## Matching a target formation energy within crystals of space group P6_3mc

One candidate at a time, rev-vdW-DF2 runs in VASP look for a crystal among 9 crystals of space group P6_3mc with a formation energy of −0.56 eV/atom, within 0.03 eV/atom.

The mean nearest-neighbour distance of every candidate is known from earlier calculations and listed below.

| candidate | mean nearest-neighbour distance (Å) |
|---|---|
| Ga2TeSe | 2.523 |
| MgPbSeS | 2.608 |
| HfSiC2 | 1.972 |
| ZrSiC2 | 1.979 |
| MoPI | 2.564 |
| GaSe | 2.469 |
| LuAuGe | 2.734 |
| MoTeS | 2.529 |
| TiSiC2 | 1.936 |

The choice is guided by earlier results for crystals of space group P6_3mc: a larger mean nearest-neighbour distance has mostly come with a lower formation energy.

First candidate: LuAuGe, with a formation energy of −0.77 eV/atom. The result is too low. Next comes MoTeS, whose mean nearest-neighbour distance is smaller (2.529 Å). It gives −0.60 eV/atom. From the last two results, a straight line points to a mean nearest-neighbour distance near 2.481 Å. GaSe is nearest among those left, with 2.469 Å, and gives −0.56 eV/atom. This is the crystal that was wanted, and the search ends.